For 12 iodine-doped crystals, the question is which one has a substitution energy of -0.346 eV within 0.050 eV. Runs use SevenNet-0 with SevenNet, one crystal at a time. The following values of change in volume per atom come from earlier calculations on the candidates.

```
candidate,crystal structure,defect,change in volume (%)
Pb2SeS,R-3m,"I-doped, cell of 28 atoms",2.442
Se,P3_121,"I-doped, −1% biaxial strain in the (0001) plane, cell of 27 atoms",3.490
MgZn5Te6,Cm,"I-doped, cell of 24 atoms",0.555
NbPbS2,P6_3/mmc,"I-doped, cell of 32 atoms",1.903
Zn5Se2S3,R3m,"I-doped, cell of 30 atoms",3.218
Cd3TeSeS,P3m1,"I-doped, cell of 24 atoms",0.468
CdS,P6_3mc,"I-doped, cell of 48 atoms",1.684
AgBiTe2,R-3m,"I-doped, cell of 28 atoms",0.898
SnPb4Se5,R-3m,"I-doped, cell of 40 atoms",1.622
Li2Se,antifluorite,"I-doped, cell of 48 atoms",3.070
MgCdTe2,P-4m2,"I-doped, cell of 32 atoms",0.488
ZnCdSe2,P3m1,"I-doped, cell of 36 atoms",1.438
```

The candidates are iodine-doped crystals. Earlier results for iodine-doped crystals indicate that a larger change in volume per atom mostly comes with a higher substitution energy, and this guides which candidate is tried. The first candidate is I-doped NbPbS2, with a substitution energy of 1.108 eV. The next candidate, I-doped Cd3TeSeS, has a smaller change in volume per atom of 0.468 % and gives -0.326 eV. This crystal is the one sought, and the search ends after two runs.